Which of 10 crystals of space group P2_1/c has a minimum direct gap of 2.58 eV, within 0.20 eV? The minimum direct gap is calculated with HSE06 in the unnamed code, one candidate at a time. Prior to these calculations, all structures had been relaxed with PBEsol.

The candidates are listed with their known mean atomic masses:

| candidate | mean atomic mass (u) |
|---|---|
| ZrTiO4 | 33.8 |
| CO2 | 14.7 |
| SnO2 | 50.2 |
| HfO2 | 70.2 |
| TiSnPb2O6 | 67.7 |
| GeO2 | 34.9 |
| RbSeCF3 | 38.9 |
| RuAsS | 69.4 |
| LiBiO3 | 52.8 |
| SiO2 | 20.0 |

In earlier results for crystals of space group P2_1/c, the minimum direct gap is mostly smaller where the mean atomic mass is higher. This was taken as a guide for the search among crystals of space group P2_1/c.

Starting with SiO2, a minimum direct gap of 7.58 eV is obtained.

Since the result is too high, TiSnPb2O6 follows, its mean atomic mass being higher at 67.7 u. It gives 2.68 eV.

This crystal is the one sought, and the search ends here.